At which biaxial strain in the (100) plane does the strain normal to the plane of MnCdS2 (Cm) come to -0.48 %, within 0.10 %? This is answered with PBEsol in VASP. Runs are available only at -1, -0.5, +0.5 and +1 %.

The first setting is -1 %. It gives 0.99 %. So far the value is too high. It is known that a crystal that is stretched in a plane usually gets thinner across it. The search therefore moves to -0.5 %, which gives 0.49 %. A straight line through the last two runs reaches the target at about +0.47 %. The nearest setting available is +0.5 %. It gives -0.50 %. At +0.5 %, the value is -0.50 %. This meets the target.

Every run described so far appears in the table below, in the order in which it was done.

| strain (%) | normal strain (%) |
|---|---|
| -1 | 0.99 |
| -0.5 | 0.49 |
| 0.5 | -0.50 |